Using the biaxial strain in its plane to reach a given band gap for GeSb2Te4 (single layer)

For GeSb2Te4 (single layer), which biaxial strain in its plane gives a band gap of 0.40 eV, to within 0.01 eV? Calculations with MS2, run in GPAW, will tell us. Calculations can only be run at the following settings: -0.75, 0, +0.75 and +1.5 %.

At +1.5 %, the first calculation gives 0.33 eV. At the extreme setting the value is too low. With no setting further out to try, the search has to continue on the opposite side, and 0 % is the next candidate. Its result is 0.47 eV. From a straight line through the two most recent points, the target lies near +0.75 %. At +0.75 %, the nearest available setting, the result is 0.40 eV. This result is close enough to the target, so no further runs are needed.